We're searching for the pressure that gives Na2NbCuO4 (P-6m2) a lattice parameter a of 3.5145 Å, plus or minus 0.0020 Å, by running MACE-MPA-0 in MACE at several settings. We can only run the calculation at a fixed set of settings, namely 0, 1.5, 3 and 6 GPa.

So first we try 0 GPa. That gives 3.5358 Å. The current value is too high. It is known that pressure usually shortens the lattice parameters. Following that, the next setting is 1.5 GPa, with a result of 3.5242 Å.

If we draw a straight line through the last two runs, it reaches the target at about 2.8 GPa. The nearest setting we can use is 3 GPa, and that gives 3.5143 Å. That is within the tolerance, so the search ends here, after three runs.

The runs from the steps above are collected in the table below, in order.

```json
[
  {"pressure (GPa)": 0, "a (Å)": 3.5358},
  {"pressure (GPa)": 1.5, "a (Å)": 3.5242},
  {"pressure (GPa)": 3, "a (Å)": 3.5143}
]
```